A search over the biaxial strain in the (001) plane for a target in-plane stress of ZrTi2Pb3O9 (P4mm)

Using VASP at the PBEsol level, I search for the biaxial strain in the (001) plane that brings the in-plane stress of ZrTi2Pb3O9 (P4mm) to -2.583 GPa, with a tolerance of 0.300 GPa. Only the settings -2, -1, +1 and +2 % could be computed, so the answer has to be chosen from among them.

I start at +2 % and obtain 3.853 GPa.
At this point my result was too high. It is known that more stretching needs more tensile stress, so the next setting I chose was +1 %, and it yielded 1.836 GPa.
Drawing a straight line through the two most recent results, I place the target at about -1.2 %. The calculation at -1 %, the closest setting available, yields -1.519 GPa.
A straight line through the last two runs reaches the target at about -1.6 %. The nearest available setting is -2 %, which gives -2.566 GPa.
This matches the target of -2.583 GPa within the tolerance, so I stopped the search after four runs.